# Finding the biaxial strain in the (11-20) plane at which Tl9Sb2AsS9 (P3m1) reaches a target band gap

The band gap of Tl9Sb2AsS9 (P3m1) is to reach 1.55 eV, within 0.01 eV, by a suitable choice of biaxial strain in the (11-20) plane. Calculations with PBE in VASP find it. The available settings are limited to 0, +1, +2 and +3 %.

Start at 0 %: the result is 1.52 eV. Since the first run sat at the end of the range and came out too low, the search can move in one direction only. Step: +2 %, giving 1.58 eV.

A linear estimate gives about +1.0 %. The nearest setting that can be run is +1 %. It gives 1.55 eV. This lies within the tolerance, so the search ends after three runs.